# Which of the films that contain oxygen meets a target work function

Target: a work function of 5.8 eV, within 0.1 eV. Candidates: 11 films that contain oxygen. Method: PBEsol in the unnamed plane-wave code, one calculation per candidate. The table below shows each candidate's mean nearest-neighbour distance, as found in earlier calculations.

| candidate | crystal structure | film | mean nearest-neighbour distance (Å) |
|---|---|---|---|
| V5S2O8(100) | – | 11 Å, S at the surface | 1.895 |
| Zr13Hf2O10(10-11) | – | 12 Å, Hf at the surface | 2.179 |
| Mg3NiO4(10-10) | – | 12 Å, Ni at the surface | 1.946 |
| WO2(110) | – | 10 Å, O at the surface | 1.941 |
| V2SeO3(100) | – | 9 Å, Se at the surface | 1.925 |
| Co3Pd2PtO6(100) | C2/m | 14.7 Å | 1.900 |
| MgZnCuO3(11-20) | P3m1 | 4.8 Å | 1.868 |
| CuWO4(001) | P2/c | 7.5 Å | 1.815 |
| MgZn4O5(100) | C2/m | 17.4 Å | 2.032 |
| Nb2VWO8(010) | Cmm2 | 10.2 Å | 1.932 |
| Y2BiO2(101) | I4/mmm | 7.4 Å | 2.365 |

For films that contain oxygen, earlier data suggest the mean nearest-neighbour distance and the work function mostly move in opposite directions: a larger mean nearest-neighbour distance usually means a smaller work function. This steers the search.

For the first candidate, WO2(110), the calculated work function is 4.9 eV.

Below target. Next is CuWO4(001), chosen for its smaller mean nearest-neighbour distance (1.815 Å), and it gives 7.4 eV.

Using a linear estimate, a mean nearest-neighbour distance of about 1.896 Å should hit the target. The best match left is V5S2O8(100), with 1.895 Å, and its result is 5.8 eV.

This crystal meets the target, so the search is done.